At what share of Hf replaced by Zr is the formation energy of HfO2 (Pca2_1) equal to -3.525 eV/atom, within 0.002 eV/atom? PBEsol calculations in the unnamed code give the answer. The available settings are 0, 25, 50, 75 and 100 %, and no others can be run.

The search starts at 0 %, with a result of -3.546 eV/atom. Starting at the extreme setting left a value that is too low. Every remaining setting lies on one side. The next run uses 25 % and gives -3.536 eV/atom.

A straight line through the last two runs reaches the target at about 53 %. The nearest available setting is 50 %, which gives -3.526 eV/atom. That result is close enough to -3.525 eV/atom. The search stops after three runs.